**A target minimum direct gap: choosing among crystals that contain silicon**

Suppose we need a minimum direct gap of 1.780 eV, within 0.200 eV, and have 15 crystals that contain silicon to choose from. Using r2SCAN in GPAW 26.7.0, we calculate the minimum direct gap of one candidate after another. Before these calculations, the structures had been relaxed with a different method, PBEsol. For guidance we use the mean atomic mass, which is known for all candidates:

```
candidate      structure  mean atomic mass (u)
LaTaSi2O8          I-4m2                    42
Si7Ge               Amm2                    34
SiO2              P6_222                    20
SiO2            P4_12_12                    20
TiSiC2               R3m                    25
ZrHfSiGeO8           I-4                    42
Si5Ge               Imm2                    36
LiAlSi      half-Heusler                    21
SiSnC2               R3m                    43
SiC          zinc blende                    20
Si7Sn               Amm2                    39
Si4GePb             Imm2                    65
Si5Ge3                Cm                    45
SiC                 Pnnm                    20
Si14GeSn           P-42m                    37
```

For crystals that contain silicon, earlier results suggest that the minimum direct gap is mostly smaller when the mean atomic mass is higher. We let this guide the search.

We start with SiC (zinc blende). Its minimum direct gap comes out as 5.079 eV. To come down, we choose Si7Sn, whose mean atomic mass is higher, at 39 u. Its result is 0.495 eV. The last two results give a linear estimate of about 34 u for the mean atomic mass. Of the remaining crystals, Si7Ge, at 34 u, is nearest, and it gives 0.843 eV. Draw a straight line through the last two results: it reaches the target at a mean atomic mass of about 21 u. Among those left, LiAlSi with 21 u is nearest. Its result is 1.968 eV. This is the crystal we were looking for.